Search over biaxial strain in the (001) plane for a target elastic constant C33 in SiS2 (I-42d)

Which biaxial strain in the (001) plane gives SiS2 (I-42d) an elastic constant C33 of 62.9 GPa, within 0.8 GPa? Runs with PBEsol in Quantum ESPRESSO are used to find it. Runs are available only at -4.5, -3, -1.5 and 0 %.

Starting at −1.5 %, the calculation gives 51.9 GPa. The result is too low. To learn the direction, a second run is made at −4.5 %. It gives 63.4 GPa. This value lies close enough to the target of 62.9 GPa. The search is complete.